**A search through crystals of space group P-3m1 for a given Young's modulus**

The task is to find a crystal among 12 crystals of space group P-3m1 whose Young's modulus is 199 GPa. A deviation of 10 GPa is allowed. We calculate one candidate after another with PET-OMat-S in UPET 0.3.1.

Earlier calculations give the formation energy of every candidate. These values are listed below.

```
candidate   formation energy (eV/atom)
Sc5VN6                         -1.8053
KIrS2                          -0.7081
PdRu4                           0.0180
Ni5Te8                         -0.2212
AgAuSn2                        -0.1171
NbCrRu4N6                       0.2016
Hf5TaSi2C4                     -0.8585
Ga3Ag2                          0.0418
CoPtRuSi6                      -0.3990
Ta2VC3                         -0.5645
CaGa2H2                        -0.3527
Zr2PC                          -1.0163
```

We know something about crystals of space group P-3m1 from earlier results. When their formation energy rises, their Young's modulus mostly falls. So a candidate with a higher formation energy likely has a lower Young's modulus. The first calculation is for Hf5TaSi2C4. It gives 293 GPa. Too high. We move to a higher formation energy and choose Ta2VC3 (-0.5645 eV/atom). The result is 466 GPa. Here the rule of thumb does not hold. The result for Ta2VC3 went the wrong way. The formation energy is not the only thing that counts. We try further candidates. We are above the target. Next is NbCrRu4N6, with a higher formation energy of 0.2016 eV/atom. Its result is 196 GPa. This crystal meets the tolerance. The search ends after three runs.